**A search through crystals that contain zirconium for a wanted mean nearest-neighbour distance**

The question in this part is which of 12 crystals that contain zirconium has a mean nearest-neighbour distance of 2.1229 Å, within 0.0300 Å, where the mean nearest-neighbour distance is calculated for one candidate at a time with r2SCAN in the unnamed code.

Each candidate is listed below together with its mean atomic mass, which was known in advance.

| candidate | structure | mean atomic mass (u) |
|---|---|---|
| LuYZr2O7 | Imma | 50.76 |
| Zr2HfTi2NbN6 | Amm2 | 52.80 |
| ZrNb2CN2 | I4/mmm | 52.84 |
| Zr2AlN | P6_3/mmc | 55.86 |
| Zr5Si2C3 | R-3m | 54.83 |
| ZrHfSn2O6 | P4/mmm | 60.31 |
| ZrTiGe2O6 | Pmm2 | 38.03 |
| Sr3ZrTiRuO9 | P3m1 | 43.13 |
| ZrTiGe2O8 | Immm | 34.36 |
| ZrSn3Se8 | R-3m | 89.93 |
| ZrAl2PbO6 | P4/mmm | 44.84 |
| ZrGa2 | Cmcm | 76.89 |

For crystals that contain zirconium, earlier results indicate that a higher mean atomic mass usually goes together with a larger mean nearest-neighbour distance. This helped in deciding which candidate to try.

1. Starting with ZrAl2PbO6, the mean nearest-neighbour distance comes out as 1.9864 Å.
2. The value is below the target, so the search moves to a candidate with a higher mean atomic mass. This is Zr2HfTi2NbN6, whose mean atomic mass is 52.80 u, and it gives 2.1608 Å.
3. A linear estimate from the last two results places the target near a mean atomic mass of 51.07 u. Among the candidates left, LuYZr2O7 is closest at 50.76 u, and its result is 2.1265 Å.

Since this result lies within the tolerance, this crystal is the one being looked for, and the search was complete after three runs.